The biaxial strain in the (110) plane is varied until the mean nearest-neighbour distance of SrS (rock salt) comes to 3.028 Å, within 0.002 Å. The runs use PBE+D3 in CP2K 2026.2. Only 0, +1.2, +2.4 and +3.6 % are possible as settings for the runs.

A first run at 0 % gives 3.023 Å. So far the result is too low. It is known that stretching a crystal usually moves its atoms apart. This points to +1.2 % as the next setting, which gives 3.031 Å. The search ends without a match. Between 0 % and +1.2 %, two adjacent settings, the result passes 3.028 Å, yet neither lands within the tolerance. +1.2 % comes closest, giving 3.031 Å. Interpolating linearly between them gives a setting of about +0.7 %.